Finding the biaxial strain in the (001) plane that gives YPbPS (P4/mmm) the density we want

You wanted to know at which biaxial strain in the (001) plane YPbPS (P4/mmm) has a density of 6.05 g/cm³, to within 0.03 g/cm³. I ran PW91 in GPAW 26.7.0 at several settings to find out. Only -4.5, -3, -1.5 and 0 % are available as settings for these runs.

The first run, at -1.5 %, gave 6.23 g/cm³.

With the current value too high, and given that stretching a crystal usually lowers its density, the sensible next step was 0 %. It produced 6.07 g/cm³. That was close enough, so the search ended after two runs.